## Screening crystals that contain silicon for a target band gap

This section follows a search through 14 crystals that contain silicon for a band gap of 5.70 eV, with a tolerance of 0.20 eV, where each candidate was calculated in turn with G0W0@PBE in VASP. The calculations start from structures that had already been relaxed with PBEsol.

Each candidate's mean atomic mass, available before the search, appears in the table below.

```
candidate   structure  mean atomic mass (u)
ZrSi2GeO8        C2/m                 29.00
Si3SnO8          Cmmm                 27.58
CdSiCS           P3m1                 46.14
MgSiO3            R-3                 20.08
Y2Si2O7          C2/m                 31.45
ZnSiO3            R-3                 28.29
YScSi2O7           C2                 27.46
SiGe3C4         P-43m                 36.75
Cs2SiSe3         C2/m                 88.47
NaSi2N3        Cmc2_1                 20.20
HfSiGeSnO8         Pm                 43.83
Si3Ge4Sn        P-43m                 61.69
LaScSi2O7          C2                 32.00
SiGeN2O          P2_1                 28.95
```

Since earlier results for crystals that contain silicon mostly pair a higher mean atomic mass with a smaller band gap, candidates were chosen with this in mind.

The first candidate is HfSiGeSnO8, whose band gap comes out as 3.90 eV. Since the result lies below the target, the next candidate has a lower mean atomic mass. It is ZrSi2GeO8, at 29.00 u, and it gives 5.03 eV. From a straight line through the last two results, the target should lie at a mean atomic mass of about 20.21 u. Among the remaining crystals, NaSi2N3, at 20.20 u, is closest and gives 6.06 eV. The value is too high, which points to a crystal with a higher mean atomic mass, and Si3SnO8, whose mean atomic mass is 27.58 u, yields 5.77 eV. This is the crystal that was sought, and the search ends here.